# Exercise: adjusting the biaxial strain in the (110) plane to set the density of TiAu4 (I4/m)

We look for the biaxial strain in the (110) plane that brings the density of TiAu4 (I4/m) to 16.67 g/cm³, with a tolerance of 0.02 g/cm³, using PET-OMAD-S calculations in UPET 0.3.1. Calculations can only be run at the following settings: 0, +0.8, +1.6 and +2.4 %.

A first run at +2.4 % yields 16.54 g/cm³.

At this stage the value is too low. We know that stretching a crystal usually lowers its density, so we move to +1.6 % and obtain 16.66 g/cm³. This result is close enough to the target, so no further runs are needed.